We determine the biaxial strain in the (001) plane at which the density of NiPdGe2 (P2_1/c) reaches 8.413 g/cm³ to within 0.008 g/cm³, using SevenNet-0 calculations in SevenNet 0.13.0. The search is restricted to the discrete settings -1.5, 0, +1.5 and +3 %.

The first calculation, at +1.5 %, gives 8.465 g/cm³. The result to date is too high. It is established that stretching a crystal usually lowers its density, so the search continues with +3 %, for which a value of 8.418 g/cm³ is obtained. The result agrees with 8.413 g/cm³ to within the tolerance, so the search ends here, after two runs in total.